The task is to find, among 8 crystals of space group P3m1, one with an elastic constant C13 of 189.7 GPa within 7.0 GPa. The elastic constant C13 is calculated with PBEsol in the unnamed code, candidate by candidate. Earlier calculations have already provided the volume per atom of every candidate:

```
candidate	volume per atom (Å³)
TaMoN	12.654
Al3SbAsP	23.972
Al3Sb2P	26.053
GaB2P3	14.136
YGa2InN4	13.960
CaCdSnH2	17.228
Al3As2P	22.017
HfWSi	17.387
```

In earlier results for crystals of space group P3m1, the elastic constant C13 is mostly lower where the volume per atom is larger. This is used to pick candidates.

The first candidate is GaB2P3, with an elastic constant C13 of 60.2 GPa. This is too low, so next is a crystal with a smaller volume per atom: TaMoN, with 12.654 Å³. It gives 256.6 GPa. Linear estimate from the last two results: volume per atom about 13.159 Å³. Nearest remaining: YGa2InN4, with 13.960 Å³, giving 94.9 GPa. The search has ended without a match. The results so far and the search rule put the wanted volume per atom between 12.654 Å³ and 13.960 Å³, but no untried candidate falls in that range. The closest result came from TaMoN, with 256.6 GPa.